Crystals that contain palladium: screening by maximum zone-centre phonon frequency without LO shift

This entry searches 12 crystals that contain palladium for a maximum zone-centre phonon frequency without LO shift of 200 cm⁻¹ within 20 cm⁻¹. Each candidate is calculated in turn with PBEsol in GPAW 26.7.0. The following values of mean nearest-neighbour distance come from earlier calculations on the candidates.

| candidate | structure | mean nearest-neighbour distance (Å) |
|---|---|---|
| CuAgPd2 | Heusler | 2.658 |
| FePd | R-3m | 2.647 |
| YPd3Ge | P4mm | 2.505 |
| PdSeS | P2_1/c | 2.283 |
| Cs2PdI6 | I4/mmm | 2.981 |
| LiAl2Pd | Heusler | 2.625 |
| FePd3 | Cu3Au type | 2.710 |
| PdO | P4_2/mmc | 2.029 |
| LiIn2Pd | Heusler | 2.820 |
| CuPd | CsCl type | 2.571 |
| Li2PdH4 | I4/mmm | 1.798 |
| LiGa2Pd | Heusler | 2.640 |

Among crystals that contain palladium, a larger mean nearest-neighbour distance has mostly gone with a lower maximum zone-centre phonon frequency without LO shift in earlier results. The choice of the next candidate relies on this, within crystals that contain palladium only. A first calculation for FePd yields 251 cm⁻¹. The result exceeds the target. Next is CuAgPd2, whose mean nearest-neighbour distance is larger at 2.658 Å, and it gives 206 cm⁻¹. The value lies within the tolerance, so this crystal is the answer to the search.